Finding the strain along [110] under uniaxial stress that gives PtW (P4/mmm) the mean nearest-neighbour distance I want

To find the strain along [110] under uniaxial stress at which PtW (P4/mmm) has a mean nearest-neighbour distance of 2.7160 Å (within 0.0010 Å), I ran a series of PBE calculations with GPAW 26.7.0. The calculations can only be done at -4.5, -3, -1.5 and 0 %, not at values in between.

The first run, at 0 %, gives 2.7386 Å. Because stretching a crystal usually moves its atoms apart, a result that is too high points toward -3 %. Running that setting gives 2.7227 Å.

A linear estimate from the last two results points to roughly -4.3 %. Running at -4.5 %, the nearest setting to that, gives 2.7163 Å. The result is within the tolerance, which ends the search after three runs.